The mean nearest-neighbour distance of PdTeSe (P2_1/c) should come to 2.5948 Å, within 0.0007 Å. The question is which strain along [001] under uniaxial stress achieves this, and PBE calculations in VASP settle it. Runs were possible at a fixed set of values, namely -0.8, 0, +0.8 and +1.6 %.

A first run at -0.8 % returns 2.5869 Å. The result is too low. Basic physics says that stretching a crystal usually moves its atoms apart. This makes 0 % the sensible next setting. It returns 2.5945 Å. This meets the target closely enough, and the search ends.